We seek, among 11 films that contain magnesium, a crystal whose ionisation energy equals 6.14 eV to within 0.10 eV. Each candidate is computed in turn with LDA in VASP. All structures had previously been relaxed at the PBE level. Earlier calculations give the band gap of each candidate, as listed below.

<table>
<tr><th>candidate</th><th>crystal structure</th><th>film</th><th>band gap (eV)</th></tr>
<tr><td>CaMg2BiAs(11-20)</td><td>–</td><td>10 Å, As at the surface</td><td>0.59</td></tr>
<tr><td>MgSiN2(100)</td><td>Pna2_1</td><td>8.0 Å</td><td>2.11</td></tr>
<tr><td>Mg2Sn2As3(11-20)</td><td>R3m</td><td>8.1 Å</td><td>0.38</td></tr>
<tr><td>MgSn2O3(010)</td><td>P2_1/m</td><td>4.0 Å</td><td>2.35</td></tr>
<tr><td>SrMg2N2(11-20)</td><td>P-3m1</td><td>3.6 Å</td><td>0.51</td></tr>
<tr><td>MgGeO3(001)</td><td>C2/m</td><td>17.8 Å</td><td>2.35</td></tr>
<tr><td>CaMg2Bi2(11-20)</td><td>P-3m1</td><td>7.2 Å</td><td>0.37</td></tr>
<tr><td>MgSnO3(11-20)</td><td>R-3</td><td>10.7 Å</td><td>1.18</td></tr>
<tr><td>Mg2AsI(11-20)</td><td>R3m</td><td>4.4 Å</td><td>1.78</td></tr>
<tr><td>Na4MgTe2Cl2(100)</td><td>I4/mmm</td><td>8.8 Å</td><td>1.06</td></tr>
<tr><td>MgZnSe2(10-10)</td><td>P6_3mc</td><td>7.2 Å</td><td>1.72</td></tr>
</table>

Among films that contain magnesium, a larger band gap has mostly gone with a higher ionisation energy in earlier results. The choice of candidates follows this trend.

For CaMg2BiAs(11-20), the first candidate, the calculated ionisation energy is 4.12 eV.

Next is MgZnSe2(10-10), whose band gap of 1.72 eV is larger. Its result is 6.15 eV.

Matching the target of 6.14 eV, this crystal is the one sought, found after two runs.